Finding the biaxial strain in the (001) plane that gives CaTiO3 (I4/mcm) a wanted density

Using r2SCAN in VASP, we calculate the density of CaTiO3 (I4/mcm) at several values of the biaxial strain in the (001) plane until it reaches 4.076 g/cm³, within 0.010 g/cm³. Calculations are available only at -2.4, -1.2, 0, +1.2 and +2.4 %, so the answer has to be chosen from among these settings.

The first run, at 0 %, gives 4.014 g/cm³.

The result up to now is too low. It is known that stretching a crystal usually lowers its density, so the setting should be changed in that sense, and we therefore try -2.4 %, obtaining 4.146 g/cm³.

Drawing a straight line through the last two results, we expect the target near -1.1 %. We therefore run at -1.2 %, the closest available setting, and obtain 4.080 g/cm³.

That is close enough to the target, and the search is complete after three runs.